Which of 12 crystals that contain sodium has a volume per atom of 26.64 Å³ within 0.50 Å³? To answer this, candidates were calculated one after another using revTPSS as implemented in VASP 6.6.1. The candidates and their known mean atomic mass are as follows.

| candidate | mean atomic mass (u) |
|---|---|
| NaH (rock salt) | 12.0 |
| Na2HCl (R-3m) | 20.6 |
| NaMgAs (P4/nmm) | 40.7 |
| NaLiSb2Se4 (Pmm2) | 73.7 |
| NaMgBi (P4/nmm) | 85.4 |
| NaBr (rock salt) | 51.4 |
| NaTiS2 (R-3m) | 33.7 |
| NaCl (rock salt) | 29.2 |
| Na3NbS4 (I-43m) | 36.3 |
| RbNaS3 (Cmc2_1) | 40.9 |
| Cs2NaAlH6 (Fm-3m) | 32.2 |
| NaMgSb (P4/nmm) | 56.4 |

Previous results for crystals that contain sodium show a general tendency for the volume per atom to be larger when the mean atomic mass is higher, and candidates were chosen with this in mind.

We began with Na3NbS4, obtaining a volume per atom of 22.61 Å³.

Since the result is too low, a candidate with a higher mean atomic mass was selected, namely NaMgSb (56.4 u), which gives 27.43 Å³.

The last two results, connected by a straight line, point to a mean atomic mass of around 53.1 u. Of those remaining, NaBr lies nearest at 51.4 u and yields 26.89 Å³.

This crystal is therefore the one sought, and the search ends here.